The question was which of 12 crystals of four elements had a formation energy of -0.54 eV/atom, within 0.10 eV/atom. We calculated the formation energy one candidate at a time, with LDA in the unnamed plane-wave code.

Earlier work had computed the volume per atom for all candidates. The values follow.

| candidate | volume per atom (Å³) |
|---|---|
| CoPdSiGe (Pm) | 13.192 |
| Zr2Si3Sn2C3 (R3m) | 15.889 |
| CoNi2W2Si4 (P3m1) | 13.504 |
| Rb2TaNbO6 (P4/mmm) | 12.722 |
| YBiTeO2 (I4mm) | 18.643 |
| Sn2Pb2SeS3 (Fmm2) | 24.826 |
| Sr3CdIrO6 (R-3c) | 13.451 |
| LaLuAl2O6 (I-42m) | 10.031 |
| HfTiNbN3 (P3m1) | 10.209 |
| Ga2In2Sb3P (Cmm2) | 28.226 |
| BaZrAl2O6 (R32) | 10.434 |
| ZrVSiN (R3m) | 12.898 |

We relied on a trend seen in crystals of four elements. Where the volume per atom was larger, the formation energy was mostly higher too. The next candidate was picked on that basis. A first calculation on Ga2In2Sb3P gave a formation energy of -0.10 eV/atom. Too high. The next candidate needed a smaller volume per atom. Sn2Pb2SeS3 had 24.826 Å³ and gave -0.54 eV/atom. That result lay within the tolerance. This was the crystal looked for, found after two runs.